# Control of density in GaInAsP (Pmm2) by pressure

The objective is a density of 5.10 g/cm³ for GaInAsP (Pmm2), to within 0.01 g/cm³, by adjusting the pressure. Each run is a PBEsol calculation in Quantum ESPRESSO. Only the following settings can be evaluated: 0, 0.5, 1 and 2 GPa.

A first calculation at 0 GPa yields 5.03 g/cm³. The value so far is too low. Since pressure raises the density, the next run uses 0.5 GPa, which gives 5.07 g/cm³.

Using a linear estimate from the last two runs, the target lies at about 0.87 GPa. The nearest available setting, 1 GPa, gives 5.10 g/cm³. This is within the tolerance of the target, and the search ends.